Our question is which of 10 films that contain cadmium has an electron affinity of 2.95 eV, allowing a tolerance of 0.06 eV. We calculate the electron affinity with HISS in the unnamed code, one candidate after another. For these calculations we started from crystal structures that had been relaxed with HSE06.

The band gap of each candidate is already known from earlier calculations, and the table below lists it.

| candidate | crystal structure | film | band gap (eV) |
|---|---|---|---|
| Cd2SiSnP4(100) | I-4 | 8.6 Å | 1.663 |
| Cd2SeS(110) | I-42d | 6.3 Å | 2.891 |
| CdSn4Se5(100) | I4/m | 9.3 Å | 1.167 |
| Mg2CdSeS2(100) | Cmc2_1 | 6.2 Å | 4.107 |
| CdSiN2(010) | Pna2_1 | 16.7 Å | 3.367 |
| CdHg2Se2S(100) | Cmc2_1 | 12.8 Å | 1.858 |
| Zn2Cd2SeS3(11-20) | R3m | 10.0 Å | 3.103 |
| Mg2ZnCdSe4(100) | I-42m | 8.9 Å | 1.457 |
| Mg2CdHgTe4(11-20) | P3m1 | 4.6 Å | 3.264 |
| Cd3Hg2SeS4(100) | I-4m2 | 8.3 Å | 2.122 |

We can let earlier results guide the search. Among films that contain cadmium, those with a larger band gap have mostly shown a smaller electron affinity.

To get started, we calculate CdHg2Se2S(100) and obtain 4.61 eV.

The result is too high. Following our rule, we turn to CdSiN2(010), which has a larger band gap of 3.367 eV, and obtain 3.24 eV.

To bring the value down toward the target, we pick a crystal with a larger band gap, namely Mg2CdSeS2(100) with 4.107 eV. It yields 2.95 eV.

That is close enough to 2.95 eV, which makes this crystal the one we wanted. We needed three runs to find it.